Calculations with PBEsol in GPAW were used to find the strain along [0001] under uniaxial stress that brings the density of VSn2 (P6_422) to 8.206 g/cm³ within 0.009 g/cm³. Calculations are available only at 0, +1.2, +2.4 and +3.6 %.

At +2.4 %, the first calculation yields 8.271 g/cm³. Because stretching a crystal usually lowers its density and the present value is too high, setting +3.6 % was taken next. It gave 8.211 g/cm³. This is within the tolerance, and the search ends after two runs.